**VS2 (rutile): finding the share of V replaced by Ge that gives the wanted volume per atom**

Here we look for a share of V replaced by Ge that brings the volume per atom of VS2 (rutile) to 19.8 Å³. The tolerance is 0.2 Å³. The runs use MACE-MPA-0 in MACE 0.3.16. Keep the available settings in mind. They are 0, 25, 50, 75 and 100 %, and nothing in between.

We start at 25 %. The result is 18.0 Å³.
Too low. We do not yet know which way the setting should move. A second run at 0 % gives 17.2 Å³.
Draw a straight line through the last two results. It hits the target near 81 %. We run at 75 %, the closest setting we have, and get 19.7 Å³.
This is close enough to the target of 19.8 Å³, and we stop after three runs.